Among 16 films with (11-20) faces, one is sought whose ionisation energy equals 6.99 eV within 0.10 eV. Each candidate is calculated in turn with r2SCAN in VASP 6.6.1. All structures had first been relaxed using PBEsol, and these calculations start from the relaxed geometries.

From earlier calculations, the band gap is known for every candidate. The values are shown below.

| candidate | crystal structure | film | band gap (eV) |
|---|---|---|---|
| Tl3IBr2(11-20) | P-6m2 | 4.5 Å | 3.105 |
| SiC3(11-20) | R3m | 5.6 Å | 0.524 |
| GaInBiAs(11-20) | R3m | 11.0 Å | 0.591 |
| MgZnSeS(11-20) | R3m | 10.0 Å | 2.883 |
| LaLuCO(11-20) | R3m | 7.1 Å | 0.865 |
| Al4InP5(11-20) | R3m | 7.8 Å | 1.666 |
| Cd5SeS4(11-20) | R3m | 4.2 Å | 2.446 |
| Al4SbAs2P(11-20) | R3m | 6.1 Å | 0.248 |
| BN(11-20) | wurtzite | 10.2 Å | 4.602 |
| SrCa4S5(11-20) | R-3m | 4.0 Å | 3.341 |
| Ga4InSbAs4(11-20) | R3m | 6.2 Å | 0.405 |
| AlAs(11-20) | wurtzite | 6.0 Å | 1.249 |
| AlWN2(11-20) | P3m1 | 5.9 Å | 0.447 |
| Li4NCl(11-20) | R-3m | 7.2 Å | 1.804 |
| MgCdTeS(11-20) | R3m | 6.5 Å | 2.397 |
| GeSn4Te5(11-20) | R-3m | 4.4 Å | 0.740 |

The choice is guided by earlier results for films with (11-20) faces, in which a larger band gap was mostly accompanied by a higher ionisation energy.

The calculation for Li4NCl(11-20), the first candidate, gives 3.53 eV. Because the last result is too low, the search moves to a crystal with a larger band gap, namely BN(11-20) (4.602 eV). The result is 6.94 eV. That result is within the tolerance, so this is the crystal that was sought.